Using biaxial strain in the (11-20) plane to adjust the density of NbB2 (P6/mmm)

The goal is a density of 6.86 g/cm³ for NbB2 (P6/mmm), with a tolerance of 0.01 g/cm³. We vary the biaxial strain in the (11-20) plane and calculate each case with PBE in VASP. Not every setting can be computed. The runs are limited to -1, 0, +1 and +2 %.

Our first run is at 0 %. It yields 6.76 g/cm³. Here the result is too low. Since stretching a crystal usually lowers its density, we can tell where to look rather than guess. The next run uses −1 %, and it yields 6.86 g/cm³. This meets the target of 6.86 g/cm³ within the tolerance. The search took two runs.